## Transverse strain of RbTiCuN2 (P-4m2) as a function of strain along [100] under uniaxial stress

For RbTiCuN2 (P-4m2), which strain along [100] under uniaxial stress gives a transverse strain of -0.46 %? Within 0.09 % is close enough. Calculations with PET-MAD-S 1.6 in UPET 0.3.1 will tell. Bear in mind that the runs are limited to -3, -1.5, +1.5 and +3 %.

To begin, we take +3 %. This yields -0.90 %.
So far the value is too low. Since a crystal that is stretched in one direction usually shrinks across it, the search moves to +1.5 %. The result is -0.47 %.
The result falls within the tolerance. No further runs are needed.